Finding the pressure that sets the volume per atom of NaYF4 (R-3m)

At what pressure does the volume per atom of NaYF4 (R-3m) reach 11.653 Å³, to within 0.060 Å³? We answer this with calculations using LDA in GPAW. It should be borne in mind that the computations are limited to 0, 2.5, 5 and 7.5 GPa.

At 0 GPa the calculation gives 12.810 Å³.
Our value is too high at this stage. Since pressure lowers the volume per atom, the next setting to try is 5 GPa, and it gives 11.979 Å³.
A linear estimate from the last two runs puts the target at roughly 7.0 GPa. The nearest setting we can use is 7.5 GPa, and there the result is 11.666 Å³.
This lies within the tolerance, so we are finished after three runs.